### Which pressure gives Ti5Se4 (I4/m) the wanted mean nearest-neighbour distance

The target was a mean nearest-neighbour distance of 2.5824 Å for Ti5Se4 (I4/m), within 0.0020 Å, reached by varying the pressure. The calculations used HSE06 in the unnamed code. Runs were possible only at 0, 2.5, 5 and 7.5 GPa.

Run 1 was made at 7.5 GPa and gave 2.5388 Å. The last value came out too low. As pressure usually brings the atoms closer together, the appropriate side was clear, and 5 GPa produced 2.5529 Å.

A linear estimate from the last two runs put the target near -0.2 GPa. The run at 0 GPa, the closest setting available, gave 2.5827 Å. This met the target: at 0 GPa the result was 2.5827 Å, after three runs.